The biaxial strain in the (001) plane at which the mean nearest-neighbour distance of MnFe7B4 (Cmm2) equals 2.125 Å, to within 0.002 Å, is found by calculations in MACE 0.3.16 with MACE-MPA-0. Only the following settings are available for calculation: -1.2, 0, +1.2 and +2.4 %.

The search begins at 0 %, where the value is 2.141 Å.

The last result is too high, and stretching a crystal usually moves its atoms apart. Accordingly, -1.2 % is tried next. It yields 2.126 Å. The deviation from the target 2.125 Å is within the tolerance. The search ends here.